## A screen of crystals that contain arsenic by density

The target is a density of 4.756 g/cm³, within 0.080 g/cm³. There are 12 crystals that contain arsenic to choose from. Candidates are calculated one by one, using r2SCAN in VASP.

The table lists the mean atomic mass of each candidate. These values are already known.

```
candidate           mean atomic mass (u)
Cd2SiSnAs4 (Ama2)                  83.91
Ga2AsN (Cm)                        57.09
B3AsP2 (Cm)                        28.22
Al7InSb3As2P3 (Pm)                 56.98
GaAs (R-3m)                        72.32
Mg2ZnAs2 (P3m1)                    52.77
In4SbAs2P (Cmmm)                   95.23
AlInAs2 (Cm)                       72.91
Al4GaAs3N2 (I-4m2)                 43.04
Ca2AsP5 (Cm)                       38.74
InBAs2 (Cm)                        68.87
Ga4Sb3As (Amm2)                    89.89
```

For crystals that contain arsenic, earlier results link two properties. When the mean atomic mass is higher, the density is mostly higher. The search follows this trend. The search begins with Al7InSb3As2P3. The density is 3.807 g/cm³. This lies below the target. A higher mean atomic mass should help. AlInAs2 is taken next, with a mean atomic mass of 72.91 u. The result is 4.750 g/cm³. That is close enough to 4.756 g/cm³. So this crystal is the answer. It took two runs.